Among 11 crystals that contain cadmium, one is sought whose Young's modulus equals 58.8 GPa to within 4.0 GPa. Candidates are calculated one by one with SevenNet-0 in SevenNet.

Earlier calculations provide the following formation energy for the candidates.

| candidate | structure | formation energy (eV/atom) |
|---|---|---|
| Cd5HgSe2S4 | P3m1 | -0.55 |
| CdF2 | fluorite | -2.16 |
| Cd2SiGeO6 | R3 | -1.73 |
| HgCdSe2 | P3m1 | -0.42 |
| GaCdCuS3 | Cc | -0.58 |
| MgZnCd3Te5 | R3m | -0.56 |
| Th8Cd3Cu | P422 | -0.06 |
| CdFeCo2 | Heusler | 0.21 |
| MgZn3Cd2O6 | C222 | -1.50 |
| Sc4ZnCdO8 | F-43m | -2.90 |
| Sc3Cd2AgSn3 | Amm2 | -0.43 |

Earlier results for crystals that contain cadmium show that those with a higher formation energy mostly have a lower Young's modulus. This guides the choice. The first candidate is Th8Cd3Cu. Its Young's modulus comes out as 33.2 GPa. Since the value is too low, the search moves to a lower formation energy. GaCdCuS3, with -0.58 eV/atom, gives 58.2 GPa. The target was 58.8 GPa. This crystal meets it within the tolerance, so the search stops here.